The task: find the share of In replaced by Al at which GaIn2Se2S (Cm) has a maximum zone-centre vibration frequency of 428.5 cm⁻¹, to within 8.0 cm⁻¹. We compute with PET-OMat-S+D3(BJ) in UPET. Runs are possible at 25, 50, 75 and 100 %, and at no other setting.

A first run at 25 % returns 399.7 cm⁻¹. The first run uses the extreme setting and gives a value that is too low. Only settings on one side remain, so the search moves to 50 %, which gives 412.1 cm⁻¹.

The linear estimate from the last two runs points to about 83 %. We run at 75 %, the closest available setting, and obtain 450.6 cm⁻¹. Neither 50 % nor 75 % gives a result within the tolerance, although the target 428.5 cm⁻¹ lies between them and no setting exists in between. The best available choice is 50 %, with 412.1 cm⁻¹. A linear estimate puts the target near 61 %.

The following table collects the runs in the sequence in which they are carried out.

```json
[
  {"share replaced (%)": 25, "max. vibration at Γ (cm⁻¹)": 399.7},
  {"share replaced (%)": 50, "max. vibration at Γ (cm⁻¹)": 412.1},
  {"share replaced (%)": 75, "max. vibration at Γ (cm⁻¹)": 450.6}
]
```